The task is to find, among 9 crystals of space group Fmm2 that contain tin, a crystal whose density of states near the Fermi level is 0.06 states/eV per atom within 0.01 states/eV per atom. Each candidate is calculated in turn with PBEsol, using VASP.

Earlier calculations have provided the mean nearest-neighbour distance for every candidate. These are collected in the following table.

| candidate | mean nearest-neighbour distance (Å) |
|---|---|
| In2AuSn2 | 3.0970 |
| In2AgSn2 | 3.0014 |
| SiGeSn2 | 2.6099 |
| K2HgSnTe2S2 | 2.6839 |
| Au2HgSnTe2S2 | 2.5502 |
| Na2HgSnTe2S2 | 2.6038 |
| Ag2AuSn3 | 2.8366 |
| AlCu2Sn3 | 2.7400 |
| SiGe2Sn | 2.4588 |

In earlier results for crystals of space group Fmm2 that contain tin, those with a larger mean nearest-neighbour distance have mostly had a higher density of states near the Fermi level, so we choose candidates with this in mind. For the first candidate, In2AgSn2, we obtain a density of states near the Fermi level of 0.47 states/eV per atom. To bring the value down, we move to SiGe2Sn, whose mean nearest-neighbour distance of 2.4588 Å is smaller. Its result is 0.06 states/eV per atom. This crystal is therefore the one we wanted, found after two runs.